The task is to find the pressure at which AlIn2Cu3O6 (C2/m) has a lattice parameter c of 9.39 Å, to within 0.01 Å. I use AM05 in SIESTA for the runs. In this workflow I am limited to the settings 0, 3, 6 and 12 GPa.

My first run is at 6 GPa and gives 9.34 Å. At this point the result was too low. It is known that pressure usually shortens the lattice parameters, so the next run used 3 GPa and gave 9.39 Å. The value is within the tolerance, which completes the search in two runs.